Searching among crystals that contain magnesium for a target effective electron mass

To find the crystal among 11 crystals that contain magnesium whose effective electron mass is 0.745 mₑ, within 0.020 mₑ, the candidates were calculated one by one with GPAW 26.7.0 at the GLLB-SC level. The crystal structures used here had already been relaxed with PBEsol before these calculations were carried out. Earlier calculations provide the minimum direct gap of all the candidates, and these values are collected in the following table.

| candidate | minimum direct gap (eV) |
|---|---|
| MgCd2Te2Se (P3m1) | 2.0 |
| Mg2ZnO3 (Immm) | 5.8 |
| MgCdSe2 (R-3m) | 1.9 |
| MgZn2SeS2 (I-4m2) | 3.6 |
| Mg3CdF8 (C2/m) | 9.4 |
| Li6MgF8 (Fm-3m) | 14.4 |
| MgZn2SeS2 (Imm2) | 3.8 |
| MgZnHgS3 (P3m1) | 2.1 |
| MgF2 (fluorite) | 12.2 |
| MgHg2PbS4 (P3m1) | 1.4 |
| MgGa2O4 (spinel) | 6.1 |

Previous results for crystals that contain magnesium reveal a tendency for a larger minimum direct gap to accompany a larger effective electron mass, and the candidates were chosen with this in mind.

I started with Li6MgF8, and its effective electron mass comes out as 0.791 mₑ. Since the result is too high, I chose a crystal with a smaller minimum direct gap next, namely Mg3CdF8 (9.4 eV), and it gives 0.739 mₑ. Since this result lies within the tolerance, this crystal is the one being looked for, and the search was complete after two runs.